## Screening of crystals that contain niobium for a target formation energy

This record covers a search among 15 crystals that contain niobium for a formation energy of -0.9731 eV/atom within 0.1000 eV/atom. The formation energy of each candidate was calculated individually, using PBE in SIESTA 5.4.2. Earlier calculations had given the following values of mean nearest-neighbour distance for the candidates.

| candidate | structure | mean nearest-neighbour distance (Å) |
|---|---|---|
| Hf3Nb5C7N | Amm2 | 2.24 |
| Ta7Nb | Im-3m | 2.87 |
| TaNbN2 | P31m | 2.09 |
| TiNbGe2 | Amm2 | 2.75 |
| Zr2NbRuN4 | Cmmm | 2.24 |
| Li5NbO5 | C2/m | 1.99 |
| HfNb3Si4 | Pmmm | 2.63 |
| NbCr2WN2 | P4mm | 2.07 |
| KNaTaNbO6 | Pmmm | 2.17 |
| NbCu | R-3m | 2.76 |
| Li4NbO4 | I4/m | 1.95 |
| ZrNbF6 | Fm-3m | 2.08 |
| Nb4AsP3 | Cm | 2.56 |
| NbRh3 | Cu3Au type | 2.76 |
| Hf2TiNbSi8 | Pmm2 | 2.55 |

For crystals that contain niobium, earlier results indicated that the formation energy was mostly higher where the mean nearest-neighbour distance was larger. The search made use of this. A first calculation for Li5NbO5 returned -2.3115 eV/atom. With the result too low, the search moved to a larger mean nearest-neighbour distance: Hf2TiNbSi8 (2.55 Å), which gave -0.5235 eV/atom. The value was above the target. Hf3Nb5C7N followed, with a smaller mean nearest-neighbour distance of 2.24 Å, and yielded -0.8999 eV/atom. The requirement was met, and no further crystals were examined.